In2CS (P3m1): finding the biaxial strain in the (0001) plane that gives a chosen volume per atom

The task is to find the biaxial strain in the (0001) plane that gives In2CS (P3m1) a volume per atom of 20.73 Å³, to within 0.06 Å³. The volume per atom is calculated with PBEsol in the unnamed code. Runs are possible at -1, 0, +1 and +2 % and at no other setting.

We begin at 0 %. The result is 20.58 Å³.

The value so far is too low. It is known that stretching a crystal usually gives it more volume. The next setting is therefore +2 %, on the side this points to. It gives 21.21 Å³.

The runs at 0 % and +2 % lie on either side of the target. We therefore calculate at +1 %, obtaining 20.90 Å³.

The settings 0 % and +1 % are neighbours in the list of those available. The target of 20.73 Å³ lies between their results. Neither result falls within the tolerance. The closer of the two is 0 %, with 20.58 Å³. A straight line between the two results reaches the target at about +0.5 %.